# Finding the share of Se replaced by Te that gives ZnSe (zinc blende) the wanted mean nearest-neighbour distance

To find the share of Se replaced by Te that gives ZnSe (zinc blende) a mean nearest-neighbour distance of 2.5968 Å (within 0.0090 Å), I ran Quantum ESPRESSO with LDA at several settings. Keep in mind that the settings are limited to 0, 25, 50, 75 and 100 %.

I began with a run at 75 %. It came out at 2.5049 Å. That is too low. One run doesn't tell which way to go, so I ran a second one at 50 %. It gave 2.4763 Å.

That step made it worse. I tried 100 % on the opposite side. The result was 2.5973 Å. This lies within the tolerance of the target. The search took three runs.